Calculations with RPBE in SIESTA are used to find out at which pressure the mean nearest-neighbour distance of BN (zinc blende) equals 1.5728 Å, to within 0.0005 Å. No run can be made at settings other than 0, 2, 4 and 6 GPa.

At 0 GPa, the first calculation gives 1.5744 Å. A result that is too high can be corrected with a known relation, namely that pressure usually brings the atoms closer together. Following it, the search continues at 2 GPa, which gives 1.5717 Å. Since 0 GPa and 2 GPa are neighbours among the available settings and their results bracket 1.5728 Å without either being within the tolerance, no setting satisfies the search. The best available is 2 GPa, at 1.5717 Å. Linear interpolation gives about 1.2 GPa for the target.